### A target density among crystals that contain cobalt

This brief searches 9 crystals that contain cobalt for a density of 7.64 g/cm³ within 0.30 g/cm³. Candidates are calculated one by one with PBEsol in Quantum ESPRESSO 7.5.

The mean atomic mass of each candidate is already known and is listed below.

| candidate | mean atomic mass (u) |
|---|---|
| Al3Co (P-6m2) | 35 |
| Mg2Cd3Co3O8 (Pm) | 43 |
| Co2RuSi (Heusler) | 62 |
| Co2NiIr (P3m1) | 92 |
| Al8CoNiRh2Ru4 (Cmmm) | 59 |
| TiNbCo4 (F-43m) | 63 |
| CoPd2Pt (P2/m) | 117 |
| FeCoB2 (P2_1/m) | 34 |
| Mn2CoAu (P4/mmm) | 91 |

The choice is guided by earlier results for crystals that contain cobalt: where the mean atomic mass is higher, the density is mostly higher too. Starting with Mg2Cd3Co3O8, the calculated density is 5.52 g/cm³. As the value is below the target, Co2RuSi is chosen next for its higher mean atomic mass of 62 u. It yields 8.86 g/cm³. Drawing a straight line through the last two points gives a mean atomic mass of roughly 55 u. Nearest among the rest is Al8CoNiRh2Ru4 (59 u), yielding 7.66 g/cm³. The result is close enough to the target, and the search among crystals stops here.